Using PBE in CP2K 2026.2, calculate the ionisation energy of 10 films that contain indium one by one until one comes to 5.522 eV within 0.050 eV. The crystal structures used here come from relaxations done with PBEsol.

Band gap for each candidate, from earlier calculations:

\begin{tabular}{lrrr}
\hline
candidate & crystal structure & film & band gap (eV) \\
\hline
Sc5Al5In10As4N16(010) & – & 8 Å, As at the surface & 1.08 \\
In2O3(0001) & R-3c & 4.8 Å & 1.25 \\
InN(11-20) & wurtzite & 5.3 Å & 0.44 \\
Al2Ga2InAs5(11-20) & R3m & 6.1 Å & 0.26 \\
AlIn2N3(010) & Imm2 & 5.1 Å & 0.27 \\
In2AsP(11-20) & R3m & 4.2 Å & 1.68 \\
ScInN2(11-20) & R-3m & 6.5 Å & 0.45 \\
Y2ScInN4(11-20) & R-3m & 6.7 Å & 1.05 \\
InAs(110) & – & 11 Å, As at the surface & 0.67 \\
GaIn2P3(100) & Imm2 & 4.0 Å & 1.83 \\
\hline
\end{tabular}

For films that contain indium, a larger band gap has mostly gone with a higher ionisation energy in earlier results. This guides the choice here. The first crystal calculated is In2O3(0001), giving 5.639 eV. Going to a smaller band gap because the value is too high: Sc5Al5In10As4N16(010), band gap 1.08 eV, result 5.491 eV. Match found: this is the crystal that was looked for. Search closed.